## Locating the biaxial strain in the (10-10) plane at which YScInN3 (P3m1) reaches a target volume per atom

Calculations with PET-OMat-S in UPET determine the biaxial strain in the (10-10) plane at which YScInN3 (P3m1) has a volume per atom of 13.210 Å³, to within 0.030 Å³. The available settings are limited to -1.6, -0.8, 0, +0.8 and +1.6 %.

Starting at 0 %, the calculation gives 13.074 Å³.
The last result was too low. Given that stretching a crystal usually gives it more volume, +1.6 % is chosen next. It yields 13.364 Å³.
By a linear estimate the target lies at about +0.75 %. The next run is at the nearest available setting, +0.8 %: 13.218 Å³.
The target was 13.210 Å³. This result is within tolerance, and the search stops here.